# Screening crystals of three elements by degree of spin polarisation near the Fermi level

A degree of spin polarisation near the Fermi level of 52.5 %, within 3.0 %, is wanted from one of 13 crystals of three elements. Calculations with PBE in SIESTA 5.4.2 test the candidates one after another. The table below shows the mean nearest-neighbour distance of each candidate, as found in earlier calculations.

| candidate | mean nearest-neighbour distance (Å) |
|---|---|
| Sr2VO4 (I4/mmm) | 2.115 |
| CoAgBr2 (R3m) | 2.478 |
| KCoF3 (cubic perovskite) | 2.215 |
| Sr2Ni2O5 (P4/mmm) | 2.032 |
| HfVNi6 (P-6m2) | 2.509 |
| CoRhIr2 (C2/m) | 2.645 |
| CrWO6 (P4/mmm) | 1.851 |
| FeAuIr6 (P4/mmm) | 2.693 |
| CoPd3Ge2 (Amm2) | 2.552 |
| Li3IrN (Pm-3m) | 2.082 |
| CoNiCu2 (P3m1) | 2.485 |
| InCo2Ge (Heusler) | 2.629 |
| BiFeO3 (R3c) | 2.079 |

A guide for crystals of three elements: when the mean nearest-neighbour distance is larger, the degree of spin polarisation near the Fermi level is mostly lower. Earlier results show this.

1. We start with InCo2Ge, which gives 13.4 %.
2. That is too low. So we take a crystal with a smaller mean nearest-neighbour distance: KCoF3, at 2.215 Å. It gives 100.0 %.
3. The last two results, joined by a straight line, point to a mean nearest-neighbour distance of about 2.442 Å. Nearest among the remaining crystals is CoAgBr2, with 2.478 Å. Its result is 95.5 %.
4. The value is too high. Next comes CoPd3Ge2, whose mean nearest-neighbour distance is larger, at 2.552 Å. It gives 53.7 %.

This crystal fits. No further candidate is needed.